This search determined the biaxial strain in the (0001) plane at which the effective electron mass of MoS2 (R3m) equalled 0.919 mₑ within 0.005 mₑ, using non-SCC DFTB+LJ in DFTB+. Structural relaxation had been carried out earlier with a different method, PBE+D3(BJ). Calculations could be carried out only at -1, -0.5, 0, +0.5 and +1 %.

The first run, at 0 %, gave 0.893 mₑ. Because the value was too low and the direction of change was not yet known, −1 % was tried next, with a result of 0.955 mₑ. A linear estimate from the last two runs gave about −0.42 %, and the calculation was therefore made at −0.5 %, the nearest setting, yielding 0.921 mₑ. The result lay within the tolerance around the target of 0.919 mₑ, so no further run was made.

The runs described above are listed below in the order in which they were made.

\begin{tabular}{lr}
\hline
strain (\%) & electron mass (mₑ) \\
\hline
0 & 0.893 \\
-1 & 0.955 \\
-0.5 & 0.921 \\
\hline
\end{tabular}